At which strain along [001] under uniaxial stress does the minimum optical phonon frequency of TiSi (Pnma) reach 155.56 cm⁻¹, within 0.50 cm⁻¹? Calculations with PET-OMat-S in UPET answer this. The possible settings are 0, +1, +2 and +3 %. Values between them were not calculated.

The first run, at +2 %, gives 157.65 cm⁻¹. The result is too high. A second run at +3 % shows the direction. It gives 155.39 cm⁻¹. This is within the tolerance, and the search ended.